At what strain along [010] under uniaxial stress does the uniaxial stress of Al2In2P3N (Pmm2) come to 4.51 GPa, within 0.50 GPa? This is answered by calculations with HISS, carried out in the unnamed plane-wave code. The settings covered by the runs are -3, -1.5, +1.5 and +3 %. No other settings can be checked with this data.

Starting at -3 %, the calculation gives -4.87 GPa.

We know that more stretching needs more tensile stress. With the value so far too low, the next run is placed at -1.5 %. It gives -2.35 GPa.

A linear estimate from the last two runs gives about +2.6 %. The next run is therefore at +3 %, the nearest available setting, and the result is 4.21 GPa.

The result is within the tolerance, so the search stops here.